### Screening crystals of space group Pmm2 by effective hole mass

Which of 14 crystals of space group Pmm2 has an effective hole mass of 0.40 mₑ, within 0.04 mₑ? We calculate the effective hole mass for one candidate at a time, using r2SCAN in VASP 6.6.1. The structures used here come from an earlier relaxation with PBEsol.

The following table gives the band gap of every candidate, taken from earlier calculations.

| candidate | band gap (eV) |
|---|---|
| ScAl2InSb4 | 0.96 |
| Si3Ge3SnC | 0.30 |
| NbAlPb2O6 | 1.84 |
| SrHfTiPbO6 | 2.84 |
| Hf3TiO8 | 3.07 |
| Sr2TaBiO6 | 2.07 |
| Y2HSe2I | 0.48 |
| CsRbAu2Te2 | 1.26 |
| AlGa2InSb4 | 0.61 |
| Si7Ge5 | 0.65 |
| Al5InAs4P2 | 1.57 |
| ZrSnPb2O6 | 2.78 |
| Al4Sb3P | 0.90 |
| Al4SbAs2P | 0.99 |

Earlier results for crystals of space group Pmm2 show a trend. Those with a larger band gap mostly have a larger effective hole mass. I used this to choose the next candidate. We start with Si3Ge3SnC. The result is 0.14 mₑ. The result is below the target. The next candidate should have a larger band gap. We choose ScAl2InSb4, at 0.96 eV. It gives 0.32 mₑ. A linear estimate from the last two results gives a band gap of about 1.25 eV. CsRbAu2Te2 is the closest of the remaining candidates, with 1.26 eV. It gives 0.37 mₑ. This is within the tolerance of the target. So this is the crystal we were looking for.